We sought to identify which of 11 crystals that contain silicon has a density of 17.3 g/cm³, to within 0.2 g/cm³, by calculating the density of one candidate at a time with PBE in VASP 6.6.1.

Below, the candidates are listed together with their previously known mean atomic mass.

```
candidate  structure  mean atomic mass (u)
SiP5            P3m1                  30.5
Fe4Si          P-6m2                  50.3
Si3B           Fm-3m                  23.8
Y2SiClF         P3m1                  52.1
Cu4Si3         P-43m                  48.3
W7Si           Im-3m                 164.4
Si4B           Im-3m                  24.6
Co2Si         P6/mmm                  48.7
Ta2SiOF2      P4/mmm                  74.0
Si3C4           C2/m                  18.9
MoSi7             P1                  36.6
```

For crystals that contain silicon, previous calculations indicate that those with a higher mean atomic mass mostly also have a higher density, and the next candidate was chosen on this basis.

The initial candidate was Si3C4, whose density came out at 2.1 g/cm³. With the result below the target, the search moved to W7Si, whose mean atomic mass is higher at 164.4 u, and obtained 17.3 g/cm³. As the value lies within the tolerance, this is the crystal sought, found after two runs.